Goal: the pressure at which the mean nearest-neighbour distance of ZnSe (zinc blende) reaches 2.4327 Å, within 0.0010 Å. Calculations with PBEsol in the unnamed plane-wave code answer this. At present, runs can be done only at 0, 0.5, 1 and 2 GPa.

The first result, at 0 GPa, is 2.4394 Å.

The value so far is too high. Since pressure usually brings the atoms closer together, the next run used 0.5 GPa, which gave 2.4334 Å.

The target, 2.4327 Å, is met within tolerance. Search complete.